**Screening of crystals that contain palladium for a given net spin moment per atom**

We looked for a net spin moment per atom of 0.72 μB, within 0.04 μB, among 10 crystals that contain palladium. One candidate at a time was calculated with PBE in Quantum ESPRESSO 7.5.

The density of states near the Fermi level of each candidate is known from earlier calculations and is listed below.

```
candidate    structure  DOS within 0.2 eV of the Fermi level (states/eV per atom)
FePd3            Fm-3m                                                      0.661
FeCo2Pd           P4mm                                                      0.861
Fe2Ni2PdPt3       Pmm2                                                      0.831
Ni2Pd        CdI2 type                                                      1.708
Cr6PdRuN2       P4/mmm                                                      1.035
ScFePd            Imma                                                      0.899
Mn4PdPt           R-3m                                                      0.829
FePdPt            P3m1                                                      0.775
CoPd             P-3m1                                                      0.853
Ni7Pd             Pmmm                                                      1.683
```

Earlier results for crystals that contain palladium show that those with a higher density of states near the Fermi level mostly have a smaller net spin moment per atom. This trend guides the choice of candidates.

The first calculation, for FePdPt, gave 1.23 μB.

Since the value was above the target, we chose a crystal with a higher density of states near the Fermi level. The choice was ScFePd, at 0.899 states/eV per atom, which gave 0.72 μB.

It is therefore the crystal that was looked for. The search required two runs.